It is to be found which of 9 crystals of space group P3m1 reaches a band gap of 0.30 eV to within 0.07 eV. For this, r2SCAN calculations in GPAW are run on one candidate at a time. Before the values were calculated, the structures were relaxed with PBE.

The mean atomic mass of each candidate is already known and is listed below.

```
candidate  mean atomic mass (u)
NiPtAsI                  113.90
CuPtAsI                  115.11
Zn3CdO4                   46.57
LiCuCl2                   35.35
Al3Sb2As                  66.56
ScAlIn2N4                 44.70
CsRbHfF6                  56.76
GaSbN2                    54.87
Si4GePb                   65.36
```

Earlier results for crystals of space group P3m1 show that those with a higher mean atomic mass mostly have a smaller band gap. This trend is used to guide the choice of candidates.

A first calculation was made for LiCuCl2, giving 1.79 eV. That is too high, so the next candidate should have a higher mean atomic mass: GaSbN2, with a mean atomic mass of 54.87 u. It gives 0.29 eV. This is the crystal that was looked for, and no further candidates are examined. In total, two runs were required.